We look for the biaxial strain in the (001) plane at which BaSrTi2O6 (Fm-3m) has a volume per atom of 12.44 Å³. A difference of 0.02 Å³ is allowed. The runs use r2SCAN in GPAW. Only a fixed set of settings can be used. These are -0.75, 0, +0.75 and +1.5 %.

We start at +1.5 %. The result is 12.69 Å³. The last run gives a value that is too high. The next setting follows from the fact that stretching a crystal usually gives it more volume. It is 0 %, and it gives 12.44 Å³. This is close enough to 12.44 Å³. The search ends after two runs.